Which of 11 crystals that contain cobalt has a mean nearest-neighbour distance of 2.5259 Å, within 0.0200 Å? The mean nearest-neighbour distance is calculated for one candidate at a time, with SevenNet-l3i5 in SevenNet. The mean atomic mass of each candidate is already known and is listed below.

\begin{tabular}{lrr}
\hline
candidate & structure & mean atomic mass (u) \\
\hline
Ti3Co8Mo & R3m & 59 \\
Ba2TaCoO6 & P4/mmm & 61 \\
ScCoTe & half-Heusler & 77 \\
CrCoB2 & Pmn2\_1 & 33 \\
MnCoS & P4/nmm & 49 \\
CoSnO3 & R32 & 45 \\
CoCuAgPd & P3m1 & 84 \\
Sc12MnCoTe4 & P-62m & 65 \\
Al2CoCu2 & R3m & 48 \\
VAlCo2 & Heusler & 49 \\
CoCuAu2Sn4 & P2/m & 124 \\
\hline
\end{tabular}

For crystals that contain cobalt, earlier results indicate that the mean atomic mass and the mean nearest-neighbour distance mostly rise together. Candidates were therefore chosen on this basis. The search begins with CoSnO3, which gives 2.0727 Å. With the result too low, CoCuAgPd is taken next, as its mean atomic mass of 84 u is higher. It gives 2.5395 Å. The target 2.5259 Å is thereby met, so this crystal was taken as the one looked for.